Which of 13 crystals that contain yttrium has an elastic constant C11 of 79.0 GPa, within 10.0 GPa? Candidates are calculated one at a time with PBE in the unnamed code.

Each candidate's mean nearest-neighbour distance, as obtained in earlier calculations, is given here.

```
candidate                 mean nearest-neighbour distance (Å)
YAlO3 (cubic perovskite)                                 2.01
LuYSe2F2 (R-3m)                                          2.58
YScPb (I4/mmm)                                           3.15
YCd4PO4 (P4/mmm)                                         2.34
YHF (half-Heusler)                                       2.35
YSe (rock salt)                                          2.89
YCd4BiO4 (P4/mmm)                                        2.35
Y2InTl5 (I4/mmm)                                         3.36
LiY2Si2 (P4/mbm)                                         2.70
YGaIn2O6 (P-6m2)                                         2.10
La2YAl3O9 (P-3m1)                                        2.04
YAl2N3 (P-3m1)                                           2.16
YInN2 (P4/nmm)                                           2.31
```

Earlier results for crystals that contain yttrium indicate that those with a larger mean nearest-neighbour distance mostly have a lower elastic constant C11, and the search uses this.

1. The first candidate is YCd4PO4, with an elastic constant C11 of 149.2 GPa.
2. The result lies above the target, so the search moves to a larger mean nearest-neighbour distance. LuYSe2F2, at 2.58 Å, gives 121.6 GPa.
3. From a straight line through the last two runs, the target lies near a mean nearest-neighbour distance of 2.95 Å. YSe (2.89 Å) is nearest among the rest and gives 191.1 GPa.
4. YSe runs against the heuristic: its result lies further from the target. Other factors than mean nearest-neighbour distance matter, so the search continues. Since the value is too high, the next candidate is Y2InTl5, whose mean nearest-neighbour distance is larger (3.36 Å). Result: 72.5 GPa.

The search stops here, since this crystal matches 79.0 GPa.